Calculations with GFN1-xTB in tblite 0.8.0 are used to find out at which strain along [1-100] under uniaxial stress the mean nearest-neighbour distance of Ti (hcp) equals 2.9497 Å, within 0.0020 Å. Only the following settings are available for runs: -1.5, -1, -0.5 and 0 %.

Starting at -1.5 %, we find 2.9248 Å.

At this stage the value is too low. Physics helps with the next step: stretching a crystal usually moves its atoms apart. We therefore choose -1 %, which gives 2.9344 Å.

A straight line through the last two runs reaches the target at about -0.20 %. The nearest available setting is 0 %, which gives 2.9536 Å.

Since the target falls between the values at -1 % and 0 %, the next run is at -0.5 %, in between. The result is 2.9439 Å.

The available settings -0.5 % and 0 % are neighbours, and the target of 2.9497 Å lies between their results, yet neither result is within the tolerance. The closest of the two is 0 %, with 2.9536 Å. A straight line between the two results reaches the target at about -0.20 %.